Candidates from films with (010) faces with a prescribed ionisation energy

The aim of this search is to identify, among 14 films with (010) faces, one whose ionisation energy equals 7.3 eV to within 0.1 eV. Each candidate was calculated individually with GPAW at the LDA level. All calculations used structures that had been relaxed beforehand with r2SCAN. For reference, the values of band gap obtained in earlier calculations are summarised below for all candidates.

| candidate | crystal structure | film | band gap (eV) |
|---|---|---|---|
| Na3BiO4(010) | P2/c | 13.4 Å | 1.0 |
| Li3AlGa2Se3S3(010) | Cm | 5.5 Å | 1.5 |
| Al2SiGeO7(010) | Cm | 7.8 Å | 2.8 |
| Si3Ge(010) | Pmc2_1 | 20.1 Å, H-capped | 0.5 |
| AlGaInP3(010) | Cm | 7.9 Å | 1.3 |
| MgHf2O5(010) | Cmcm | 10.3 Å | 3.4 |
| Mg5ZnO6(010) | Cmmm | 12.7 Å | 2.4 |
| Si5Sn(010) | Imm2 | 17.8 Å, H-capped | 0.4 |
| Ag4TeSe(010) | Pc | 8.7 Å | 0.5 |
| OsP2(010) | Pnnm | 11.8 Å | 0.5 |
| TlBS3(010) | P2_1/c | 17.6 Å | 1.6 |
| AlIn2AsP2(010) | Cm | 10.3 Å | 1.0 |
| SiGeO4(010) | Cmmm | 12.3 Å | 2.3 |
| Pb4Te2SeS(010) | C2/m | 8.8 Å | 1.0 |

Earlier results for films with (010) faces show that those with a larger band gap mostly have a higher ionisation energy, and this trend was used to guide the choice of candidates. The calculation for Mg5ZnO6(010), the first candidate, gives 4.7 eV. Since the result is too low, a candidate with a larger band gap was selected, namely MgHf2O5(010) (3.4 eV), which gives 7.4 eV. This crystal meets the requirement, and no further candidates were examined.